Finding the share of Cu replaced by Ag that gives ZrZnCu2Se4 (I-42m) a chosen reflectance at 589 nm

At which share of Cu replaced by Ag does the reflectance at 589 nm of ZrZnCu2Se4 (I-42m) come to 28.59 %, within 0.08 %? We determine this with PBEsol (shifted to the HSE06 gap) in VASP. The available settings are 0, 25, 50, 75 and 100 %, and no others.

A first calculation at 100 % gives 26.30 %. A first result below the target at the outermost setting leaves only one direction open. The search therefore turns to 75 % and finds 28.54 %. This lies within the tolerance of the target, so the search ends.